**Which of the crystals that contain aluminium has the band gap we want?**

There are 11 crystals that contain aluminium to choose from, and the target is a band gap of 0.58 eV, within 0.10 eV. Each candidate gets its own PW91 calculation in Quantum ESPRESSO. The structures themselves come from an earlier relaxation with PBEsol.

For every candidate, the mean atomic mass is known in advance, as follows.

| candidate | structure | mean atomic mass (u) |
|---|---|---|
| Al2Ga2SbAs3 | Fmm2 | 67.5 |
| Al4GaInP6 | C222 | 39.9 |
| Sc2Al2InN5 | Immm | 32.9 |
| NbAlO4 | C2/m | 30.6 |
| ScAlIn2O6 | R3 | 39.8 |
| AlIn2AsP2 | P3m1 | 65.6 |
| Al2AsP | R3m | 40.0 |
| YScAlN3 | P3m1 | 33.8 |
| Al5InN6 | C2/m | 27.8 |
| CaHfAl2O6 | P4/mmm | 36.9 |
| AlInP2 | Pmc2_1 | 50.9 |

For crystals that contain aluminium, earlier calculations suggest that the band gap is mostly smaller when the mean atomic mass is higher. The choice of candidates follows that trend.

Starting with Sc2Al2InN5, the calculation gives 1.43 eV. Too high, then. Next is Al2AsP, whose mean atomic mass of 40.0 u is higher, and it yields 1.33 eV. Above the target, then. Next in line is AlInP2, chosen for its higher mean atomic mass of 50.9 u, and it gives 1.51 eV. The result for AlInP2 moved away from the target, against the rule of thumb, so mean atomic mass is not all that counts. The search goes on. Since the value is above the target, AlIn2AsP2 follows, its mean atomic mass of 65.6 u being higher. It returns 0.66 eV. This is the crystal the search was looking for, found after four runs.